## Pressure as a control parameter for the volume per atom of ZnSnO2 (P2_1/m)

It is to be determined at which pressure the volume per atom of ZnSnO2 (P2_1/m) reaches 13.66 Å³, within 0.10 Å³. This is answered by calculations with r2SCAN+D3(BJ) in VASP 6.6.1. Runs are restricted to the settings 0, 5, 10 and 15 GPa.

Starting at 0 GPa, the first result is 14.71 Å³. The next setting is 5 GPa, since the value so far is too high and pressure lowers the volume per atom. The run with 5 GPa returns 13.65 Å³. This is within the tolerance around the target of 13.66 Å³, and the search is ended after two runs.